### The pressure at which Ga5Sb2As2P (R3m) reaches a target lattice parameter a

We look for the pressure at which the lattice parameter a of Ga5Sb2As2P (R3m) reaches 4.04 Å within 0.01 Å, and answer this with PBE calculations in Quantum ESPRESSO. Only the settings 0, 1.5, 3, 4.5 and 6 GPa are open to calculation.

The search begins at 0 GPa, where the result is 4.16 Å. The value so far is too high. Since pressure usually shortens the lattice parameters, the next run moves to 3 GPa, which gives 4.09 Å.

From a linear estimate through the last two runs, the target lies at about 5.1 GPa. The closest setting we can use is 4.5 GPa, which gives 4.07 Å. A straight line through the last two runs reaches the target at about 6.8 GPa. The nearest available setting is 6 GPa, and it gives 4.04 Å. This is close enough to the target of 4.04 Å, which ends the search after four runs.